Which of these 11 crystals of three elements has a c-axis thermal expansion coefficient at 300 K of 3.9 ×10⁻⁶/K, within 0.9 ×10⁻⁶/K? We calculate the c-axis thermal expansion coefficient at 300 K one candidate at a time with PBEsol in VASP.

Here is the Debye temperature of every candidate, as found in earlier calculations.

| candidate | structure | elastic Debye temperature (K) |
|---|---|---|
| BaAuAs | P6_3/mmc | 219.8 |
| GaInAs2 | R3m | 273.7 |
| Ca2NCl | R-3m | 473.6 |
| CdGeN2 | R-3m | 481.4 |
| Zr2CO | R-3m | 596.0 |
| B3SbAs2 | I-4m2 | 584.8 |
| CsLiSe | P4/nmm | 188.1 |
| ScPO4 | I4_1/amd | 726.7 |
| Sr2CaBi2 | P-3m1 | 151.6 |
| TiWN2 | P-6m2 | 723.8 |
| CoCuO2 | R-3m | 512.8 |

Previous calculations on crystals of three elements show a pattern: where the Debye temperature is higher, the c-axis thermal expansion coefficient at 300 K is mostly smaller. This steers our choice.

We began with Zr2CO, whose c-axis thermal expansion coefficient at 300 K comes out at 6.8 ×10⁻⁶/K. The result is above the target, so the next pick has a higher Debye temperature. That is TiWN2, with 723.8 K, and it gives 3.8 ×10⁻⁶/K. That matches the target of 3.9 ×10⁻⁶/K, so this crystal is our answer and the search is done.